Which thickness of a film with (100) faces puts the mean nearest-neighbour distance of NbW (Cmmm) at 2.66 Å, within 0.01 Å? Calculations with PET-OMAD-S in UPET 0.3.1 settle it. Runs are only available at 6.5, 8.1, 9.7 and 11.3 Å.

The first run, at 11.3 Å, gives 2.70 Å. The value from the first run, at the edge of the available settings, is too high. That leaves one direction only, and 8.1 Å gives 2.68 Å. Correct direction, too small a step. Next run at 6.5 Å: 2.66 Å. That is close enough, so the search stops after three runs.